Which thickness of a film with (110) faces brings the work function of BeNi (CsCl type) to 5.274 eV, within 0.010 eV? Calculations with r2SCAN+rVV10, done in the unnamed code, settle this. Calculations can be done at 3.7, 5.5, 7.3 and 9.1 Å and at no other setting.

Start at 3.7 Å. The run gives 5.073 eV. The first run used a setting at one end of the range. Its value was too low. Only settings on one side remain. The next run uses 7.3 Å. It gives 5.239 eV. Right direction, too short a step. Next run further on, at 9.1 Å: 5.270 eV. This is close enough. The search stops.